# Tuning the minimum direct gap of LaLuAl2O6 (I-42m) by strain along [110] under uniaxial stress

Calculations with PBE, performed in CP2K 2026.2, are used to determine the strain along [110] under uniaxial stress at which LaLuAl2O6 (I-42m) attains a minimum direct gap of 3.821 eV, within 0.007 eV. Runs are restricted to the settings -2, -1, 0, +1 and +2 %.

A first calculation at 0 % gives a value of 3.790 eV.
This value is too low, and a single run does not show which way to go. A second run is therefore made at +1 %, giving 3.819 eV.
This satisfies the tolerance. In total the search comprised two runs.